This search determined the biaxial strain in the (001) plane at which the mean nearest-neighbour distance of Al2InN3 (Cmc2_1) equalled 1.962 Å within 0.002 Å, using PBE in CP2K 2026.2. The runs were restricted to the following settings: -2, -1, 0, +1 and +2 %.

The search began at 0 %, where the calculation gave 1.952 Å.

+1 % was tried next and gave 1.963 Å. It had been chosen because the value was too low and because stretching a crystal usually moves its atoms apart.

The target of 1.962 Å was thereby met within the tolerance, and the search ended after two runs.

Interpolating between the runs, exactly 1.962 Å would have been reached at about +0.91 %.